**Searching crystals that contain silicon for a given elastic constant C11**

Consider 8 crystals that contain silicon. Using PET-MAD-S 1.6 in UPET, we calculate the elastic constant C11 candidate by candidate until one reaches 323.02 GPa within 10.00 GPa.

For each candidate, the mean nearest-neighbour distance has been calculated before, and we gather these values in the table below.

| candidate | mean nearest-neighbour distance (Å) |
|---|---|
| Cu2HgSiS4 (I-4) | 2.2448 |
| Si4Ge7Sn (P3m1) | 2.4335 |
| HfSi4GeN8 (R3m) | 1.8609 |
| NbSi3Ge2C2 (P3m1) | 2.0529 |
| HfWSiC (R3m) | 2.2890 |
| SiGe7 (P-43m) | 2.4297 |
| Si6SnC7 (R3m) | 1.8969 |
| CdSiAs2 (R3m) | 2.4064 |

For crystals that contain silicon, earlier results indicate that mean nearest-neighbour distance and elastic constant C11 mostly run against each other. A larger mean nearest-neighbour distance tends to mean a smaller value of elastic constant C11, and we let this steer the search.

We start with HfSi4GeN8, for which the calculation gives 538.44 GPa. This is too high, so we turn to a crystal with a larger mean nearest-neighbour distance: Cu2HgSiS4, whose mean nearest-neighbour distance is 2.2448 Å. It gives 95.43 GPa. Joining the last two results by a straight line, we expect the target near a mean nearest-neighbour distance of 2.0476 Å. The closest remaining candidate is NbSi3Ge2C2, at 2.0529 Å, which yields 172.32 GPa. The value lies below the target, so the next candidate should have a smaller mean nearest-neighbour distance. We take Si6SnC7, with 1.8969 Å, and obtain 419.95 GPa. Having completed four runs, we can state the outcome of the exercise. The rule of the search, read against the results obtained, requires a mean nearest-neighbour distance between 1.8969 Å and 2.0529 Å if the crystal is to reach 323.02 GPa. Since none of the remaining candidates has a mean nearest-neighbour distance in that range, the search stops here without a match, the nearest result being 419.95 GPa for Si6SnC7.